I search for the strain along [0001] under uniaxial stress that gives GaInN2 (R-3m) a minimum direct gap of 1.520 eV (tolerance 0.020 eV), calculating with GLLB-SC in GPAW 26.7.0. The structures were relaxed beforehand with PBEsol, not with the method used here. The settings available to me are 0, +1, +2 and +3 %, and no others.

Run 1, at 0 %, gives 1.752 eV. With the first run at an end of the range and its value too high, only settings on one side remain. I tried +2 % and got 1.520 eV. This is close enough to 1.520 eV, and the search ends.